### Which pressure gives the wanted mean nearest-neighbour distance for TaNbC2 (P-6m2)

This search looks for the pressure that gives TaNbC2 (P-6m2) a mean nearest-neighbour distance of 2.203 Å. The tolerance is 0.002 Å. Each run uses PBEsol in VASP. The search is limited to 0, 5, 10 and 20 GPa. Runs cannot be made at any other setting.

At 20 GPa, the first calculation gives 2.183 Å.

So far the result is too low. Since pressure usually brings the atoms closer together, the search moves to 10 GPa. That run gives 2.202 Å.

This is within the tolerance. The search ends.